Which share of Cu replaced by Ni gives CuO (P4_2/mmc) a lattice parameter c of 5.1297 Å, within 0.0080 Å? Runs with r2SCAN in the unnamed plane-wave code settle this. Restrict the search to 0, 25, 50, 75 and 100 %, since these are the only settings at which runs can be carried out.

A first calculation at 75 % yields 4.9976 Å.
The value is below the target. With a single run the direction is unknown, so we try 50 %, which gives 5.0349 Å.
Not far enough yet. Going on to 0 % gives 5.1247 Å.
The result agrees with the target of 5.1297 Å within the tolerance, so no further runs are needed.